Question: at which strain along [001] under uniaxial stress does the volume per atom of Li2BiAsF12 (P-1) reach 13.757 Å³, within 0.010 Å³? Calculations with PBE in VASP are used to find out. Calculations are limited to -1, -0.5, 0, +0.5 and +1 %.

The first setting tried is +0.5 %, which gives 13.919 Å³. Current value too high. As stretching a crystal usually gives it more volume, −0.5 % is the setting to try now. It gives 13.810 Å³. On a linear estimate the target lies at about −0.99 %. The closest setting that can be run is −1 %: 13.758 Å³. With 13.758 Å³ at −1 %, the search ends.